The goal is a band gap of 0.479 eV for CdSe (wurtzite), give or take 0.008 eV. The question is what pressure gets there. We use LDA calculations in Quantum ESPRESSO to find out. Runs were possible at a fixed set of settings only. These were 0, 2, 4 and 6 GPa.

The search begins at 0 GPa, with a result of 0.420 eV.

With 2 GPa, the value is 0.483 eV. This setting comes next because the first run, at one end of the range, gave a value that was too low. Only one side was left to try.

That is within the tolerance, and the search ends.

Between the runs, interpolation places the exact target of 0.479 eV at around 1.87 GPa.